## Finding the biaxial strain in the (001) plane at which NbSiAs (P4/nmm) has a given volume per atom

Exercise: at which biaxial strain in the (001) plane does the volume per atom of NbSiAs (P4/nmm) reach 16.58 Å³, within 0.05 Å³? We answer this with calculations using PBE in GPAW 26.7.0. The runs can be done at -2, -1, 0, +1 and +2 %. No other settings are possible.

Start with 0 %. The calculation returns 16.34 Å³. We have a value that is too low. It is known that stretching a crystal usually gives it more volume. This points to +2 % as the next setting. That run gives 16.82 Å³.

By a linear estimate, the target is reached at about +1.0 %. We take +1 %, the nearest setting. The run gives 16.58 Å³. This is within the tolerance, so the search ends.